Nb5C2N3 (R-3m): finding the biaxial strain in the (10-10) plane that gives the wanted density

Here we look for a biaxial strain in the (10-10) plane that brings the density of Nb5C2N3 (R-3m) to 7.82 g/cm³. The tolerance is 0.01 g/cm³. The runs use PET-MAD-S 1.6 in UPET 0.3.1. Keep the available settings in mind. They are -1, -0.5, 0, +0.5 and +1 %, and nothing in between.

Our first setting is 0 %. It gives 7.89 g/cm³.
The last value was too high. Since stretching a crystal usually lowers its density, the right move is toward +0.5 %. The result there is 7.85 g/cm³.
From the last two runs, a linear estimate puts the target at about +0.87 %. We take +1 %, the closest available. It gives 7.82 g/cm³.
This is close enough to the target of 7.82 g/cm³, and we stop after three runs.